For AlN (wurtzite), the biaxial strain in the (0001) plane required for a band gap of 6.076 eV within 0.020 eV is located by successive G0W0@PBE runs in ABINIT 10.8.3. Crystal structures were relaxed beforehand with PBEsol. Calculations are available only at the following settings: -2.25, -1.5, -0.75 and 0 %.

At 0 %, the initial calculation yields 5.651 eV.
An extreme setting was tried first. Its result was too low, which leaves only the settings on one side of it. Of these, −0.75 % is run next and gives 5.824 eV.
A straight line through the last two runs reaches the target at about −1.84 %. The nearest available setting, −1.5 %, gives 5.996 eV.
The step went the right way but fell short. A run further on, at −2.25 %, yields 6.062 eV.
As this is within tolerance of the target value, no further runs are needed.